We want the pressure at which the mean nearest-neighbour distance of Y2MgO4 (I4/mmm) reaches 2.017 Å, within 0.001 Å, and we find it with r2SCAN calculations in VASP. The settings we can actually compute are 0, 2, 4 and 8 GPa, and that is the full list.

Running first at 0 GPa, we get 2.030 Å. Right now we are too high. Here the physics helps: pressure usually brings the atoms closer together. That points us to 2 GPa, which gives 2.023 Å.

If we draw a straight line through the last two points, it reaches the target near 3.7 GPa. We run the closest available setting, 4 GPa, and get 2.016 Å. We now hit 2.017 Å within the tolerance, which finishes the search after three runs.